Sought: the share of S replaced by P that gives YS (rock salt) a density of 4.55 g/cm³, within 0.02 g/cm³. All runs were made with PBE in VASP 6.6.1. No settings other than 0, 25, 50, 75 and 100 % were considered in the calculations.

The first run, at 100 %, gives 4.37 g/cm³. The extreme setting used first gave too low a value. Consequently, only the settings on one side were left to be tried, and the run with 75 % followed, yielding 4.47 g/cm³. The target is estimated at about 55 % by a straight line through the two latest runs. The nearest setting that can be used is 50 %, and it gives 4.56 g/cm³. The deviation from the target is within the tolerance. The search was therefore closed.